Biaxial strain in the (001) plane required for a target mean nearest-neighbour distance in ScGa3O6 (Cm)

ScGa3O6 (Cm): the biaxial strain in the (001) plane is sought at which the mean nearest-neighbour distance equals 1.8869 Å within 0.0006 Å. Runs use PBEsol in VASP 6.6.1. Runs are available only at 0, +1, +2 and +3 %.

At 0 % the result is 1.8789 Å. The value is too low. Since stretching a crystal usually moves its atoms apart, the next setting is +1 %, which gives 1.8827 Å. By a linear estimate the target lies at about +2.1 %. The next run is at the nearest available setting, +2 %: 1.8870 Å. The target was 1.8869 Å. This result is within tolerance, and the search stops here.

Complete run log, in sequence:

| strain (%) | mean nearest-neighbour distance (Å) |
|---|---|
| 0 | 1.8789 |
| 1 | 1.8827 |
| 2 | 1.8870 |